Adjusting share of Te replaced by Se to reach a chosen maximum zone-centre vibration frequency in CdTe (zinc blende)

Calculations with PBE+D3(BJ) in CP2K 2026.2 were used to find the share of Te replaced by Se that brought the maximum zone-centre vibration frequency of CdTe (zinc blende) to 178.4 cm⁻¹, within 1.0 cm⁻¹. Settings available for the runs: 0, 25, 50, 75 and 100 %. Nothing in between could be run.

The series began at 0 %, with a result of 152.4 cm⁻¹.
The first run had used a setting at one end of the range, and its result was too low. Only settings on one side were left, so 50 % came next. It gave 175.2 cm⁻¹.
The last step went the right way but not far enough, so the next run was at 100 %, further on. It gave 184.8 cm⁻¹.
A straight line through the last two runs reached the target at about 67 %. The nearest available setting was 75 %, which gave 178.4 cm⁻¹.
This result was close enough to the target of 178.4 cm⁻¹, within the tolerance, and the search was finished.